This search looked for a crystal among 10 crystals of space group P4/mmm with a mean nearest-neighbour distance of 2.976 Å, within 0.040 Å. The mean nearest-neighbour distance was computed one candidate at a time, with PET-OMAD-S in UPET 0.3.1.

Before the search began, the mean atomic mass of each candidate was known. It is given below.

\begin{tabular}{lr}
\hline
candidate & mean atomic mass (u) \\
\hline
KZn4As3 & 65.67 \\
HfTaB2 & 95.27 \\
LuYTl6 & 186.27 \\
CsSnI2Cl & 108.17 \\
CaMgF4 & 23.40 \\
ZrTiPb2O6 & 64.95 \\
MoSiN2 & 38.01 \\
Li2SnPb & 84.95 \\
Nb2SiN & 56.98 \\
TaIn3 & 131.35 \\
\hline
\end{tabular}

Earlier results for crystals of space group P4/mmm showed that those with a higher mean atomic mass mostly had a larger mean nearest-neighbour distance, and this was used to guide the choice of candidates.

The first candidate was Nb2SiN, with a calculated mean nearest-neighbour distance of 2.380 Å. The value was too low. The next candidate therefore had a higher mean atomic mass: TaIn3, with 131.35 u, which gave 2.994 Å. This was the crystal that was being looked for, so the search ended.